Which of 14 crystals of space group Pmm2 that contain oxygen had a density of 5.746 g/cm³, within 0.100 g/cm³? We calculated one candidate after another with PBEsol in Quantum ESPRESSO.

The mean atomic mass was already known for each candidate and is listed below.

```
candidate	mean atomic mass (u)
BaZr2SnO6	53.4
KInSeO	62.2
TiNbPb2O6	65.1
TiPbSeO2	73.2
Ca2TiSnO6	34.3
KLaHfTiO6	50.0
LiZr2BiO6	49.4
CsLiTa2O6	59.8
Ca2ScNbO6	31.4
Ca2TiNbO6	31.7
SrMgHfTiO6	43.4
Ba2HfTiO6	59.7
Zr3HfO8	48.3
TiPbSO2	63.8
```

We relied on a trend seen earlier for crystals of space group Pmm2 that contain oxygen, where those with a higher mean atomic mass mostly also had a higher density.

First, Zr3HfO8 was calculated and gave 7.272 g/cm³. This was too high, so the next candidate had a lower mean atomic mass: Ca2TiSnO6, at 34.3 u. It gave 4.535 g/cm³. A straight line through the last two results put the target at a mean atomic mass of about 40.5 u. Of those left, SrMgHfTiO6 came nearest, at 43.4 u, and gave 5.529 g/cm³. The results from three runs and the search rule narrowed the mean atomic mass of the wanted crystal to between 43.4 u and 48.3 u. No untried candidate fell inside those bounds, so the search ended without a find. The closest value obtained was 5.529 g/cm³, for SrMgHfTiO6.